The aim is to find the pressure at which W2MoS9 (Cmmm) has a mean nearest-neighbour distance of 2.3029 Å, to within 0.0020 Å. Runs are made with GFN1-xTB in tblite 0.8.0. The available settings are 0, 1.5, 3 and 4.5 GPa. Runs at other values are not possible.

Run 1 is at 0 GPa. It gives 2.3306 Å. So far the result is too high. From physics we know that pressure usually brings the atoms closer together. Following that, the next run is at 1.5 GPa, which gives 2.3193 Å. A straight line through the last two runs reaches the target at about 3.7 GPa. The nearest available setting is 3 GPa, which gives 2.3089 Å. Drawing a straight line through the last two points puts the target near 3.9 GPa. We run at 4.5 GPa, the closest setting, and get 2.2993 Å. The search ends without a match. The target 2.3029 Å lies between the results for 3 GPa and 4.5 GPa, which are neighbouring settings, but neither result is within the tolerance. The closer one is 4.5 GPa, with 2.2993 Å. A straight line between the two results reaches the target at about 3.9 GPa.